At which biaxial strain in the (001) plane does the basal-plane product of resistivity and mean free path of RuO2 (rutile) reach 11.61 ×10⁻¹⁶ Ω m², within 0.08 ×10⁻¹⁶ Ω m²? PBEsol calculations in VASP answer this. Runs are possible at -3, -1.5, 0, +1.5 and +3 %, and at no other setting.

A first run at +3 % returns 10.92 ×10⁻¹⁶ Ω m². The first run uses the extreme setting and gives a value that is too low. Only settings on one side remain, so the search moves to +1.5 %, which gives 11.65 ×10⁻¹⁶ Ω m².

With this run the target 11.61 ×10⁻¹⁶ Ω m² is met within the tolerance. The search is complete after two runs. Interpolation between the runs puts exactly 11.61 ×10⁻¹⁶ Ω m² at about +1.58 %.